We look for the strain along [0001] under uniaxial stress that brings the density of states near the Fermi level of YSc (WC type) to 1.904 states/eV per atom, with a tolerance of 0.006 states/eV per atom. Each run uses PBEsol in FLEUR. For this task, you pick your runs from -0.75, 0, +0.75 and +1.5 % and from nothing else.

A first calculation at +1.5 % gives 1.976 states/eV per atom.
The first value is too high, and the setting behind it already lies at the edge of the range. The remaining candidates all lie on one side, and 0 % comes next. It yields 1.902 states/eV per atom.
This lies within the tolerance, so the search stops.